Picking one of the crystals that contain germanium by its shear modulus

Which of 13 crystals that contain germanium has a shear modulus of 116.83 GPa, within 4.00 GPa? To find out, I calculated the shear modulus for one candidate at a time. I used PET-OMat-S in UPET.

We begin with known values. The following table gives the volume per atom of each candidate from earlier calculations.

| candidate | structure | volume per atom (Å³) |
|---|---|---|
| Si4GeSn3C8 | R3m | 12.855 |
| ZrGe5Pb4 | I-4 | 32.824 |
| Mo6SiGe | Pm-3 | 14.971 |
| Ti3Ta3SiGe2 | P-62m | 16.233 |
| Ni3Pt5Si6Ge2 | Pm | 14.589 |
| Au2GeSe3 | Imm2 | 26.175 |
| SiGe2Sn3N8 | Cm | 11.629 |
| ZrPtGe2 | Pmn2_1 | 18.093 |
| Sr2Cu2SiGe | Pmm2 | 23.278 |
| GeSn | NiAs type | 25.369 |
| Gd2SiGe | Amm2 | 23.159 |
| SiGe4 | R-3m | 23.093 |
| Si3Ge3Sn2 | Pm | 25.376 |

The choice of candidate follows earlier results. For crystals that contain germanium, the shear modulus mostly falls as the volume per atom rises.

The first candidate is Si4GeSn3C8. Its shear modulus comes out as 123.38 GPa. This result is too high. So the next candidate should have a larger volume per atom. I chose Mo6SiGe, with a volume per atom of 14.971 Å³. It gives 117.03 GPa. The target of 116.83 GPa is met within the tolerance. The search over crystals took two runs.